Which of 13 films with (110) faces reaches a surface energy of 2.0 J/m², within 0.1 J/m²? To answer this, the surface energy is computed with PET-OMAD-S+D3(BJ) in UPET for one candidate at a time.

The table below lists the mean nearest-neighbour distance of each candidate, as known from earlier calculations.

```
candidate     crystal structure    film  mean nearest-neighbour distance (Å)
NaAgO(110)               I4/mmm  19.9 Å                                2.116
AlP(110)            zinc blende  17.5 Å                                2.335
InN(110)            zinc blende   5.3 Å                                2.085
GaN(110)            zinc blende   9.5 Å                                1.899
NaBr(110)             rock salt  12.6 Å                                2.866
ScAlN2(110)              P4/mmm  10.7 Å                                2.068
Al2Fe(110)               I4/mmm  10.5 Å                                2.416
AgGaS2(110)               I-42d  12.0 Å                                2.296
YSc2N3(110)              I4/mmm   9.3 Å                                2.196
BAs(110)            zinc blende   8.5 Å                                2.020
GaAlSb2(110)              I-42d  17.4 Å                                2.620
ScInN2(110)              P4/mmm   4.5 Å                                2.175
AlSb(110)           zinc blende  10.9 Å                                2.630
```

Among films with (110) faces, earlier results show that those with a larger mean nearest-neighbour distance mostly have a lower surface energy. This guides the choice of the next candidate. The first candidate is AlSb(110), whose surface energy comes out as 0.9 J/m². Since the result lies below the target, a crystal with a smaller mean nearest-neighbour distance is taken next: ScInN2(110), at 2.175 Å, which gives 1.5 J/m². With the last result too low, BAs(110) is chosen next for its smaller mean nearest-neighbour distance of 2.020 Å. Its calculation gives 2.1 J/m². With this value the crystal meets the requirement, and no further candidates need to be calculated.